The task is to find, among 12 films that contain tin, a crystal whose surface energy is 1.089 J/m² within 0.040 J/m². Each candidate is calculated in turn with PBE, using GPAW. Before the search, the mean nearest-neighbour distance of each candidate is known from previous calculations, as listed below.

```
candidate        crystal structure    film  mean nearest-neighbour distance (Å)
Ge4SnTe4S(010)                  Cm   4.2 Å                                2.706
SiSnC2(11-20)                  R3m   8.4 Å                                1.927
GeSnN2(010)                   Ima2  11.7 Å                                1.947
CuAuSn8(010)                  C222  11.8 Å                                2.779
HfSnO4(010)                   Cmmm  13.8 Å                                2.038
Cs2SnI6(111)                 Fm-3m   7.0 Å                                3.154
Cd2SnF6(100)                I4/mmm   5.9 Å                                2.321
MgSnAs2(11-20)                 R3m   4.3 Å                                2.555
NaSn2As2(11-20)               R-3m   4.1 Å                                2.662
Ge3Sn4(001)                   C2/m  12.3 Å                                2.874
GaSn(100)                    I-4m2  11.1 Å                                2.857
ZnSnO3(001)                   C2/m  18.0 Å                                1.974
```

Earlier results hold a useful trend for films that contain tin. Their surface energies mostly fall as their mean nearest-neighbour distances rise, so a larger mean nearest-neighbour distance points to a lower surface energy, and this guides the choice.

1. We start with Ge4SnTe4S(010) and obtain 0.160 J/m².
2. This is too low, so the next candidate has a smaller mean nearest-neighbour distance: SiSnC2(11-20), at 1.927 Å. It gives 1.854 J/m².
3. From a straight line through the two latest results, the target lies at a mean nearest-neighbour distance of roughly 2.279 Å. We take Cd2SnF6(100), with 2.321 Å, and obtain 0.344 J/m².
4. Linear estimate for the mean nearest-neighbour distance: about 2.127 Å. The nearest remaining candidate, HfSnO4(010) at 2.038 Å, gives 1.087 J/m².

The match is within the tolerance, so the search over crystals is complete.